At which biaxial strain in the (010) plane does the volume per atom of Mg2Zn3O5 (Imm2) reach 12.03 Å³, within 0.04 Å³? Calculations with r2SCAN in VASP are used to find out. For this, the options are -3, -1.5, 0, +1.5 and +3 %, with nothing outside that list.

First up is 0 %, giving 11.84 Å³. So far the result is too low, and stretching a crystal usually gives it more volume. That points to +3 %, and the run there gives 12.25 Å³.

Using a straight line through the two latest runs, the estimate is about +1.4 %. The nearest setting available is +1.5 %. Result: 12.04 Å³. With 12.04 Å³ at +1.5 %, the target of 12.03 Å³ is met, after three runs.